The aim here is to find the strain along [001] under uniaxial stress at which InTlBrCl (P4mm) attains a minimum direct gap of 2.053 eV, to within 0.008 eV. The minimum direct gap is computed with SCAN in GPAW 26.7.0. Before these calculations, the crystal structures had been relaxed with PBE. It should be kept in mind that the calculations were restricted to -1, 0, +1 and +2 %.

The search opens with a run at 0 %, which gives 2.122 eV.

The value lies above the target. Since one run alone cannot show the direction, we try -1 % next and obtain 2.053 eV. With the result now inside the tolerance, the search ends. It required two runs in all.